The question here is at which biaxial strain in the (010) plane the band gap of Bi2SeO5 (Aem2) reaches 4.296 eV, within 0.010 eV. We answer it with HSE06+D3(BJ) calculations in the unnamed code. The crystal structures were relaxed beforehand with r2SCAN+D3(BJ). Runs can be done at 0, +1.5, +3 and +4.5 %, but not at any setting in between or beyond.

The search begins at 0 %, with a result of 4.088 eV. The value from the first run, taken at one end of the settings, is too low. Settings on one side are all that is left to try. Next comes +1.5 %, giving 4.175 eV. From a straight line through the two latest results, the target should be reached at about +3.6 %. Running at +3 %, the nearest option, gives 4.250 eV. A linear estimate from the last two runs points to about +3.9 %. We use +4.5 %, the nearest setting we can run, and obtain 4.293 eV. That falls close enough to 4.296 eV, and the search is done.